Screening crystals that contain fluorine for a target width of the top valence band

We are given 12 crystals that contain fluorine and wish to find one whose width of the top valence band lies within 0.05 eV of 0.85 eV. The width of the top valence band is computed for a single candidate at a time, with PBE in the unnamed code.

We begin with the shortest interatomic distance of each candidate, known from previous calculations and set out below.

```
candidate         structure  shortest distance (Å)
MgF2                 rutile                   2.02
LiF               rock salt                   2.03
NaF               rock salt                   2.35
BiOF                 P4/nmm                   2.30
KF                rock salt                   2.71
PbF2               fluorite                   2.60
CdF2               fluorite                   2.37
CaF2               fluorite                   2.39
BaF2               fluorite                   2.71
KF                NiAs type                   2.72
KZnF3      cubic perovskite                   2.06
ZnF2                 rutile                   2.07
```

In earlier results for crystals that contain fluorine, those with a larger shortest interatomic distance have mostly had a smaller width of the top valence band, so we choose candidates with this in mind.

The search opens with LiF, which gives 0.95 eV. The result is above the target. The next candidate should have a larger shortest interatomic distance, and KZnF3, at 2.06 Å, gives 1.51 eV. Contrary to the rule of thumb, KZnF3 takes us further from the target. Clearly the shortest interatomic distance does not settle the matter alone, and we continue. Since the value is too high, we choose CaF2, with a larger shortest interatomic distance of 2.39 Å, and obtain 0.82 eV. That matches the target of 0.85 eV, so this crystal is the one sought.